Candidates: 13 crystals of two elements. Wanted: a maximum zone-centre phonon frequency without LO shift of 109.09 cm⁻¹, allowing 10.00 cm⁻¹. Each is calculated in turn with PET-OMAD-S in UPET. The table gives the mean atomic mass of every candidate, already known before the search.

| candidate | mean atomic mass (u) |
|---|---|
| Y2O3 (P-3m1) | 45 |
| WSi2 (I4/mmm) | 80 |
| NbMo3 (P4/mmm) | 95 |
| Sc3Ta2 (P3m1) | 99 |
| AgMo (Cmmm) | 102 |
| BaPd5 (P6/mmm) | 112 |
| W3Mo5 (C2/m) | 129 |
| Cd2Bi (P6_3/mmc) | 145 |
| AlCo (P2_13) | 43 |
| B13C2 (R-3m) | 11 |
| YP (rock salt) | 60 |
| MgS (P6_3mc) | 28 |
| MoSi2 (Cmcm) | 51 |

In earlier results for crystals of two elements, a lower maximum zone-centre phonon frequency without LO shift was mostly found together with a higher mean atomic mass. This steers the choice.

First candidate: MgS, maximum zone-centre phonon frequency without LO shift 385.94 cm⁻¹.

Too high, so next a crystal with a higher mean atomic mass: YP (mean atomic mass 60 u), which gives 246.96 cm⁻¹.

The last two results, joined by a straight line, meet the target at a mean atomic mass of about 92 u. Of the remaining crystals, NbMo3 (95 u) is closest. It gives 261.34 cm⁻¹.

The result for NbMo3 runs counter to the rule and away from the target, which shows the mean atomic mass is not all that matters. The search goes on. Since the last result is too high, tried BaPd5 (a higher mean atomic mass, 112 u) and got 234.38 cm⁻¹.

The value is too high, so the next pick has a higher mean atomic mass. W3Mo5, with 129 u, gives 246.91 cm⁻¹.

Against the rule of thumb, W3Mo5 ends up further from the target. Evidently the mean atomic mass alone does not decide it. Continuing the search. Result above target. Next candidate Cd2Bi, whose mean atomic mass of 145 u is higher. It gives 115.01 cm⁻¹.

This is the crystal sought (target 109.09 cm⁻¹). Search stopped after six runs.